### Determination of the strain along [11-20] under uniaxial stress at which ZnCd2SeS2 (P3m1) reaches a specified volume per atom

The question addressed here is what strain along [11-20] under uniaxial stress gives ZnCd2SeS2 (P3m1) a volume per atom of 25.35 Å³, within 0.01 Å³. It is answered by a sequence of PBE calculations in VASP. Calculations are available only at the following settings: 0, +1.2, +2.4 and +3.6 %.

The first run, at 0 %, gives 25.24 Å³.
So far the result is too low. It is known that stretching a crystal usually gives it more volume. The search therefore moves to +2.4 %, which yields 25.44 Å³.
The straight line defined by the last two runs meets the target at approximately +1.3 %. The next run is therefore made at +1.2 %, the nearest available setting, giving 25.35 Å³.
The deviation from the target is within the tolerance, and the search stops here.